Screening of crystals that contain oxygen for density

Which of 13 crystals that contain oxygen has a density of 6.58 g/cm³, within 0.20 g/cm³? The density is calculated for one candidate at a time with PBE in SIESTA.

Known values of mean atomic mass for the candidates are as follows.

\begin{tabular}{lrr}
\hline
candidate & structure & mean atomic mass (u) \\
\hline
Zr3O & P6\_322 & 72.4 \\
Ba2SrSn3O9 & P-3m1 & 57.5 \\
MgIr2O4 & spinel & 67.5 \\
RbLiTa2O6 & P4/mmm & 55.0 \\
Zn4SnO5 & Imm2 & 46.0 \\
ZnWO3 & R-3c & 59.4 \\
AlGaO3 & R3c & 28.9 \\
MgCu2SiO4 & P-3m1 & 30.4 \\
Hf2GeSnO8 & C2/m & 56.4 \\
Au2PdPbO4 & I-4m2 & 96.4 \\
Li6AsPO8 & Pm & 17.2 \\
HfCdO3 & R32 & 67.8 \\
LaAuO2 & P6\_3/mmc & 92.0 \\
\hline
\end{tabular}

The choice is guided by earlier results for crystals that contain oxygen, in which the density is mostly higher where the mean atomic mass is higher.

The first candidate, LaAuO2, gives a density of 7.66 g/cm³.

The value is too high. Zr3O is calculated next, because its mean atomic mass of 72.4 u is lower. The result is 6.63 g/cm³.

The search ends here, as this crystal fulfils the requirement.